Which of 11 crystals of space group Cc has a longitudinal speed of sound of 5.2 km/s, within 0.2 km/s? We calculate the longitudinal speed of sound with SevenNet-l3i5 in SevenNet 0.13.0, one candidate after another. For each candidate, the mean nearest-neighbour distance is already known from earlier calculations:

```
candidate  mean nearest-neighbour distance (Å)
TiSiN2O                                  1.720
SiGeP2O                                  1.929
ZrSiN2O                                  1.743
VWO5                                     1.846
BiSbTe3                                  2.925
AlGaPbO4                                 1.865
LaYBe2O5                                 1.791
Mg2SiSnO6                                1.847
Ga2CdO4                                  1.915
SiGeAs2O                                 2.001
GaSbTe3                                  2.705
```

Earlier results for crystals of space group Cc show that those with a larger mean nearest-neighbour distance mostly have a lower longitudinal speed of sound. This guides the choice of candidates.

We calculate AlGaPbO4 first and obtain 4.3 km/s.

This is too low, so we turn to a crystal with a smaller mean nearest-neighbour distance: TiSiN2O, with 1.720 Å, which gives 7.9 km/s.

Drawing a straight line through the two latest results, we expect the target at a mean nearest-neighbour distance of about 1.829 Å. We take VWO5, at 1.846 Å the closest left, and obtain 5.2 km/s.

The value lies within the tolerance, so this is the crystal in question and no further candidates need checking.